Finding the right pressure for a target mean nearest-neighbour distance of Co2Pt3Si10 (I4/mmm)

We want to find the pressure at which Co2Pt3Si10 (I4/mmm) has a mean nearest-neighbour distance of 2.376 Å, to within 0.001 Å. The calculations use PBEsol in CP2K 2026.2. Keep in mind that the runs are limited to 0, 1.5, 3, 4.5 and 6 GPa.

Starting at 0 GPa, we obtain 2.380 Å. So far the result is too high. We know that pressure usually brings the atoms closer together. That points us to 3 GPa, and this run gives 2.366 Å. The last two runs, joined by a straight line, point to roughly 0.9 GPa. We take 1.5 GPa, the nearest option, which gives 2.373 Å. So the search ends without a match. Between 0 GPa and 1.5 GPa the result crosses 2.376 Å, yet both results miss the tolerance. We report 1.5 GPa, which gives 2.373 Å, as the closest. A linear estimate puts the target at about 0.9 GPa.